Here the target is a lattice parameter b of 15.65 Å for H4C9N2O (C2/m), within 0.03 Å, and the quantity we vary is the pressure. Calculations are done with HSE06+D3 in VASP. Keep in mind that calculations are available only at 0, 2, 4 and 6 GPa, so the answer has to be one of these settings.

A first run at 0 GPa gives 15.92 Å. So far the result is too high. Recall that pressure usually shortens the lattice parameters. Following that, we try 4 GPa next and obtain 15.57 Å. We now know the target lies between 0 GPa and 4 GPa. Trying 2 GPa in that interval, we find 15.70 Å. No setting meets the tolerance. The target of 15.65 Å lies between the results for 2 GPa and 4 GPa, which are neighbouring settings, but neither result is close enough. The closer of the two is 2 GPa, with 15.70 Å. A straight line between the two results reaches 15.65 Å at about 2.8 GPa.

For reference, here are all the runs in the order they were carried out.

| pressure (GPa) | b (Å) |
|---|---|
| 0 | 15.92 |
| 4 | 15.57 |
| 2 | 15.70 |